Among 12 crystals that contain gallium, we look for one whose effective electron mass comes to 0.26 mₑ within 0.02 mₑ, calculating the effective electron mass with r2SCAN in GPAW for one candidate after another. It should be said that the structures were not relaxed in these calculations but had been relaxed beforehand with PBEsol.

Earlier calculations provide the minimum direct gap for every candidate, as collected below.

```
candidate,structure,minimum direct gap (eV)
GaIn2BN4,Pm,1.1
ZnGa2S4,I-4,3.0
Ga3In2N5,C2,1.1
Lu2AlGaO6,R3,4.2
ScAlGaInO6,Cm,3.7
Ga5InP6,Pmm2,1.8
AlGa2N3,P3m1,3.0
GaBO3,R-3c,4.9
AlGaCu2O4,P-3m1,2.6
LuAlGa2O6,R3,4.0
AlGaSe3,Pmn2_1,1.1
AlGa2InSb4,Pm,0.7
```

Among crystals that contain gallium, a larger minimum direct gap has mostly gone together with a larger effective electron mass in earlier results. The search makes use of this tendency.

1. For the first candidate, Lu2AlGaO6, the effective electron mass is found to be 0.41 mₑ.
2. Since the result exceeds the target, we turn to a smaller minimum direct gap and take ZnGa2S4, with 3.0 eV, which gives 0.25 mₑ.

The value lies within the tolerance, so this is the crystal the search was meant to find.